This section identifies which of 11 crystals of four elements has a formation energy of -0.73 eV/atom, within 0.09 eV/atom. We calculated candidates one by one with BEEF-vdW in VASP. The candidates and their volume per atom, taken from earlier calculations, are given below.

```
candidate,structure,volume per atom (Å³)
Al7Co4NiPt2,Pm,12.726
InTlAg2S4,I-4,26.609
BaSrZr2O6,R3m,14.966
Al7CoNi4Pt2,Pm,12.902
Y2CuAgO4,P-3m1,16.493
Ni4WMo3Se16,C2,19.969
MgBeSi2As4,I-4,21.850
CdCu2SiTe4,Aem2,29.942
TiTaVN3,P-6,10.602
TiAlAgTe4,I-4,34.266
AgHgSCl,Pmma,28.029
```

We guided the choice by a trend seen in earlier results for crystals of four elements. Those with a larger volume per atom mostly show a higher formation energy.

1. We began with TiTaVN3, which gives -1.09 eV/atom.
2. The value is too low. The next candidate, Al7CoNi4Pt2, has a larger volume per atom of 12.902 Å³ and gives -0.72 eV/atom.

This is the crystal that was sought.